**Finding a desired minimum direct gap among crystals of space group P3m1**

The goal is a minimum direct gap of 3.539 eV, within 0.100 eV. We test 11 crystals of space group P3m1 one by one, using PBEsol0 in PySCF. We used structures relaxed with PBE. We already know the mean atomic mass of all candidates. The table shows it.

```
candidate  mean atomic mass (u)
Al3SbAsP                     51
Al2SbP                       52
AlBN2                        16
CuAuBr2                     105
Si2SnC3                      35
Al2GaN3                      28
Zn2TeSe                      84
Pb2TeSe                     155
Al3As2P                      44
AlGaInAs3                    73
Al2GaAs3                     58
```

Earlier results for crystals of space group P3m1 show that a higher mean atomic mass mostly goes with a smaller minimum direct gap. This guides the choice.

We start with CuAuBr2. It gives 1.385 eV.

Since the value is too low, we try Al2GaAs3. Its mean atomic mass of 58 u is lower. The result is 2.261 eV.

Since this is too low, a crystal with a lower mean atomic mass is taken next: Al2GaN3, with a mean atomic mass of 28 u, which gives 4.781 eV.

Linear estimate: a mean atomic mass of about 43 u. Nearest remaining candidate: Al3As2P, at 44 u. Result: 3.475 eV.

It meets the target within the tolerance. The search ends after four runs.